Tuning the mean nearest-neighbour distance of Ba3Nb2SnO9 (P-3m1) by biaxial strain in the (10-10) plane

The task in this entry is to find the biaxial strain in the (10-10) plane at which the mean nearest-neighbour distance of Ba3Nb2SnO9 (P-3m1) comes to 2.186 Å, with a tolerance of 0.002 Å. I use PBEsol in VASP. The available settings are limited to -2, -1, 0, +1 and +2 %. No other settings can be run.

I start at +2 % and obtain 2.219 Å.

I next try 0 %, because the current value is too high and stretching a crystal usually moves its atoms apart. The run gives 2.209 Å.

I keep going the same way, to -1 %, since the last step did not go far enough. It yields 2.197 Å.

From the last two runs, a straight line points to about -1.9 %. At -2 %, the nearest available setting, the result is 2.185 Å.

This result lies close enough to 2.186 Å, and the search ends after four runs.

The table below gathers every run from this entry, in the order I carried them out.

```
strain (%)	mean nearest-neighbour distance (Å)
2	2.219
0	2.209
-1	2.197
-2	2.185
```